For NbN (NiAs type), the biaxial strain in the (11-20) plane required to bring the maximum zone-centre phonon frequency without LO shift to 668 cm⁻¹, within 2 cm⁻¹, was established by a series of r2SCAN calculations with the unnamed plane-wave code. Runs can be performed only at the settings -0.5, 0, +0.5 and +1 %, and no intermediate values are accessible.

At 0 %, a value of 664 cm⁻¹ was obtained. As the result fell short of the target and one run does not indicate the direction, a second calculation was performed at −0.5 %, yielding 673 cm⁻¹. The search ends without a suitable setting. The target of 668 cm⁻¹ lies between the results for the neighbouring settings −0.5 % and 0 %, but neither of them is within the tolerance. The closest result, 664 cm⁻¹, is obtained with 0 %. Linear interpolation between the two results places the target at approximately −0.22 %.